Calculations with PBEsol, run in VASP 6.6.1, were set up to find the pressure at which the mean nearest-neighbour distance of W3MoSi8 (C2/m) reached 2.5772 Å, give or take 0.0020 Å. Only a fixed set of settings was available for the simulations: 0, 2, 4 and 8 GPa.

At 0 GPa, the starting point, the result was 2.5911 Å. With the current value too high, the search drew on a basic fact: pressure usually brings the atoms closer together. Following it, the next run was made at 4 GPa and gave 2.5808 Å. The change was in the right direction but too small, so 8 GPa was tried next and gave 2.5713 Å. Neither of the two neighbouring settings, 4 GPa and 8 GPa, gave a result within the tolerance, even though 2.5772 Å lay between their values. The best of them was 4 GPa, with 2.5808 Å. A straight line between the two results met the target at roughly 5.5 GPa.